Finding a crystal with a given mean nearest-neighbour distance among crystals of space group R-3m

The aim was to find, among 12 crystals of space group R-3m, a crystal with a mean nearest-neighbour distance of 2.7120 Å within 0.0200 Å. Calculations used LDA in the unnamed plane-wave code, one candidate after another.

Below, the candidates are listed with their known mean atomic mass.

```
candidate   mean atomic mass (u)
MgZnO2                        30
TiWC2                         64
NiPdPt2Si2                   102
ZrWC2                         75
Ag2BrCl                       83
Fe3Co4                        58
Sc3In2N5                      43
HfWC2                         97
PtIr                         194
AlIr                         110
Y2ScGaN4                      44
YTaC2                         73
```

The choice of candidates followed a trend from earlier results for crystals of space group R-3m. In these, the mean atomic mass and the mean nearest-neighbour distance mostly rise together.

1. We began with Sc3In2N5, which gives 2.2326 Å.
2. To raise the result, we chose AlIr, whose mean atomic mass is higher (110 u). This gives 2.5779 Å.
3. The result falls short of the target. PtIr, with its higher mean atomic mass of 194 u, gives 2.7133 Å.

Its value matches 2.7120 Å within the tolerance, so this crystal is the one we looked for.